Dependence of the minimum direct gap of TaNbB2O8 (I-4m2) on strain along [110] under uniaxial stress

For TaNbB2O8 (I-4m2), the strain along [110] under uniaxial stress is sought at which the minimum direct gap equals 2.939 eV, with a tolerance of 0.006 eV. The values are obtained from calculations with PBEsol in SIESTA. The crystal structures used in these calculations had previously been relaxed with LDA. The set of permitted settings comprises -1, 0, +1 and +2 % and nothing beyond these.

The search begins at +1 %, where the result is 2.994 eV.

As the value is too high and the direction of change is not yet known, a second run at +2 % is performed, with a result of 2.940 eV. The value falls within the accepted tolerance, which brings the search to an end after two runs.